The task is to find which of 14 crystals of space group I-4m2 has a mean nearest-neighbour distance of 2.56 Å, within 0.03 Å. The mean nearest-neighbour distance is calculated for one candidate at a time, with PBE in Quantum ESPRESSO 7.5. The mean atomic mass is known for all candidates. The table lists it.

```
candidate   mean atomic mass (u)
ZrHfS4                        66
CaCoPdSb2                     90
CaCoPdP2                      53
RbRuMoAs2                     86
GeSn                          96
In3As2P                       88
W4BS                         130
CaFeCoBi2                    115
Zn5TeSe2S2                    68
ZrHfSi2O8                     38
In5Sb3As2                    109
BaGaCuP2                      67
CaCoPdAs2                     71
Mg2CdO3                       35
```

For crystals of space group I-4m2, earlier results link mean atomic mass and mean nearest-neighbour distance. A higher value of one mostly comes with a higher value of the other. The choice of candidates follows this.

The first candidate is In5Sb3As2. Its mean nearest-neighbour distance comes out as 2.77 Å. The result is too high. So the search turns to a lower mean atomic mass. The choice is CaCoPdSb2, at 90 u. Its result is 2.77 Å. This result is too high. A crystal with a lower mean atomic mass is therefore next. This is CaCoPdAs2, with a mean atomic mass of 71 u. It gives 2.62 Å. A straight line through the last two results puts the target at a mean atomic mass of about 63 u. Among the remaining candidates, ZrHfS4 comes nearest, at 66 u. It gives 2.54 Å. The tolerance is met. The search ends after four runs.